Locating a target formation energy within crystals that contain strontium

This search determines which of 11 crystals that contain strontium reaches a formation energy of -2.8067 eV/atom within 0.0900 eV/atom. The formation energy is obtained with PBE in GPAW, for one candidate per run. Each candidate is listed with its mean atomic mass, which does not need to be calculated.

```
candidate      structure  mean atomic mass (u)
Sr2Zr2Bi3Cl3        Amm2                   109
SrNbAsO6            P312                    39
SrTi2PbO6          Fm-3m                    49
BaSrRu2O6           Imm2                    52
CsSrCl3               P1                    65
Sr2ZrSnO6           Pmna                    48
Sr2HfTiO6          Fm-3m                    50
Sr2TiIrS6           I4/m                    61
Sr3Ca         Cu3Au type                    76
Sr2Ca2AsPBr2      I4/mmm                    65
Sr4Cd4Pb3Te3          Cm                   129
```

Earlier results for crystals that contain strontium show that those with a higher mean atomic mass mostly have a higher formation energy. This guides the choice of candidates.

For CsSrCl3, the first crystal calculated, the formation energy comes out as -2.3477 eV/atom. To lower the result, BaSrRu2O6 is chosen, whose mean atomic mass is lower (52 u). Its value is -1.7396 eV/atom. Contrary to the guiding assumption, BaSrRu2O6 gives a value further from the target. Mean atomic mass alone does not account for the result. Further candidates are calculated. To lower the result, Sr2ZrSnO6 is chosen, whose mean atomic mass is lower (48 u). Its value is -2.7580 eV/atom. The value lies within the tolerance around the target of -2.8067 eV/atom, so this crystal is the one sought.